The task is to find, among 11 films that contain aluminium, a crystal whose band gap is 1.77 eV to within 0.07 eV. The band gap is computed with r2SCAN in the unnamed plane-wave code, one crystal after another. The table below lists the mean nearest-neighbour distance for each candidate, taken from earlier calculations.

```
candidate	crystal structure	film	mean nearest-neighbour distance (Å)
Al2PN(11-20)	P3m1	7.0 Å	1.956
Th4AlGa(101)	–	9 Å, Ga at the surface	3.037
Al2Ru(001)	Fddd	4.4 Å	2.548
Al2CoRu(110)	P4/mmm	10.3 Å	2.473
LaAlSi2(11-20)	P-3m1	4.2 Å	2.588
AlP(11-20)	wurtzite	5.8 Å	2.327
YAlInN3(11-20)	P3m1	9.7 Å	2.042
Al3CoRu2(100)	Cmmm	6.2 Å	2.512
AlInP2(11-20)	P3m1	14.0 Å	2.397
Al4GaAs4P(11-20)	R3m	8.0 Å	2.401
ScAlGaN3(11-20)	P3m1	4.8 Å	1.881
```

Earlier results for films that contain aluminium show that those with a larger mean nearest-neighbour distance mostly have a smaller band gap. We use this to decide which candidate to try next.

1. For Al4GaAs4P(11-20), the first crystal we calculate, the band gap is 1.50 eV.
2. As the value falls short of the target, the next candidate is chosen with a smaller mean nearest-neighbour distance. This is AlP(11-20) (2.327 Å), which yields 1.66 eV.
3. The result is below target, so YAlInN3(11-20), with a smaller mean nearest-neighbour distance of 2.042 Å, is next. It gives 0.83 eV.
4. For YAlInN3(11-20) the rule of thumb fails, since its result lies further from the target. Other factors besides the mean nearest-neighbour distance matter, and the search continues. With the value too low, the next choice is ScAlGaN3(11-20), which has a smaller mean nearest-neighbour distance of 1.881 Å and gives 1.73 eV.

This is the crystal that meets the target of 1.77 eV, so the search is complete.